# Tuning the maximum zone-centre phonon frequency without LO shift of H4C4NO (C2/c) by pressure

At which pressure does the maximum zone-centre phonon frequency without LO shift of H4C4NO (C2/c) come to 3222 cm⁻¹, within 2 cm⁻¹? Calculations with r2SCAN+D3(BJ) in the unnamed plane-wave code answer this. Runs are available only at the following settings: 0, 1.5, 3 and 4.5 GPa.

Starting at 0 GPa, the calculation gives 3208 cm⁻¹. The search started at one end of the range of settings. That first value was too low, so the search has to head the other way. Trying 1.5 GPa gives 3223 cm⁻¹. That falls within the tolerance, which completes the search in two runs.